The aim is to identify, among 11 aluminium vacancies, a crystal whose defect formation energy is 9.0 eV within 0.3 eV. Calculations with PBE in VASP are performed on one candidate at a time. For each candidate the outward shift of the neighbours is known from prior calculations, as set out below.

```
candidate	crystal structure	defect	mean outward shift of neighbours (Å)
Ti2TaAl11Ni2	P4mm	Al vacancy (site 7 of 7), cell of 31 atoms	-0.1
AlN	wurtzite	Al vacancy, cell of 35 atoms	0.2
AlGaIn2As4	Pmm2	Al vacancy, cell of 31 atoms	-0.2
Zr2AlN	P6_3/mmc	Al vacancy, cell of 31 atoms	0.0
MgAl2O4	spinel	Al vacancy, cell of 27 atoms	0.2
Al3Ni2	P-3m1	Al vacancy (6-fold site), cell of 29 atoms	-0.1
Al6Cu	C2/m	Al vacancy (next to 11 Al and 1 Cu), cell of 27 atoms	-0.1
AlFe2B2	Cmmm	Al vacancy, cell of 24 atoms	-0.1
InAlN2	P3m1	Al vacancy (site 1 of 3), cell of 35 atoms	0.4
Al3CoPtRh	P4mm	Al vacancy (next to 4 Pt and 4 Rh), cell of 23 atoms	0.0
Al12CoRu	Amm2	Al vacancy (next to 9 Al and 2 Ru), cell of 27 atoms	-0.1
```

Earlier results for aluminium vacancies show that those with a larger outward shift of the neighbours mostly have a higher defect formation energy, and this tendency guides the choice of candidates.

The first candidate is the Al vacancy in Al12CoRu, and its defect formation energy comes out at 0.9 eV.

Because this value is below the target, the next calculation concerns the Al vacancy in AlN, whose outward shift of the neighbours is larger, at 0.2 Å. It returns 9.1 eV.

The value lies within the tolerance of the target, and the crystal sought has been identified after two runs.